Which of 9 crystals that contain selenium has a maximum zone-centre phonon frequency without LO shift of 437.6 cm⁻¹, within 5.0 cm⁻¹? To answer this, we run PET-MAD-S 1.6 calculations in UPET, one candidate at a time.

Earlier calculations supply the volume per atom for all candidates, and I list them here.

```
candidate   structure  volume per atom (Å³)
NbPSe4           Cmmm                 23.13
Cu6SeS5          P3m1                 17.26
Cd4Te2SeS        P3m1                 30.95
P3Se2S          P-3m1                 18.01
NbSbSe4          Cmmm                 26.83
Mg2ZnCdSe4         Pm                 26.01
Cu2SeS           P3m1                 18.59
ZnSn3Se2S2     I4/mmm                 24.01
ZnHg3Se4         Amm2                 27.86
```

For crystals that contain selenium, earlier results link a larger volume per atom to a lower maximum zone-centre phonon frequency without LO shift in most cases, and this guides the choice.

Our first calculation treats NbPSe4 and gives a maximum zone-centre phonon frequency without LO shift of 279.8 cm⁻¹. This is below the target, so we pick a crystal with a smaller volume per atom next: P3Se2S, with a volume per atom of 18.01 Å³. It gives 252.8 cm⁻¹. The rule of thumb fails for P3Se2S, whose result lies further from the target. Clearly the volume per atom does not tell the whole story, and the search goes on. With the result below the target, we turn to a smaller volume per atom. The candidate Cu6SeS5 has a volume per atom of 17.26 Å³ and gives 435.2 cm⁻¹. The search stops here, after three runs, because this crystal meets the target closely enough.